Here we search among 15 films with (010) faces for one with an electron affinity of 1.8 eV, within 0.1 eV. Each candidate is calculated in turn with PBE in GPAW 26.7.0.

The following table summarises what earlier calculations tell us about the band gap of each candidate.

```
candidate         crystal structure                     film  band gap (eV)
Zr3HfO8(010)                   Immm                   10.4 Å          2.553
TaNO(010)                    P2_1/c                   10.1 Å          0.656
Ga2Se3(010)                      Cc                    6.0 Å          1.449
HfTiS4(010)                      Pc                   17.9 Å          0.488
NaBiS2(010)                    Fdd2                    8.8 Å          1.227
CsRbAu2Se2(010)                   –  11 Å, Rb at the surface          1.542
Ge2SnN4(010)                 P2_1/m                    6.4 Å          0.585
BiSb3Te4Se2(010)                 Cm                    8.4 Å          1.001
ZrWN2O2(010)                     Pc                   10.2 Å          2.105
MgZnO2(010)                      Cm                    8.3 Å          2.078
BiSbO4(010)                    Cmmm                    3.7 Å          0.626
CaF2(010)                      Pnma                    5.5 Å          6.754
Si3Ge5C2(010)                    Cm                    3.7 Å          0.691
SiCO4(010)                        –    8 Å, O at the surface          5.596
Ge4SnTe4S(010)                   Cm                    8.4 Å          0.810
```

Previous results for films with (010) faces point to a simple trend, in which those with a larger band gap mostly have a smaller electron affinity. The choice of candidates follows this trend.

Starting with SiCO4(010), we get 2.5 eV.

Too high, so we move to a larger band gap and try CaF2(010) (6.754 eV). Its result is 1.8 eV.

The value agrees with the target within the tolerance, and the search is complete after two runs.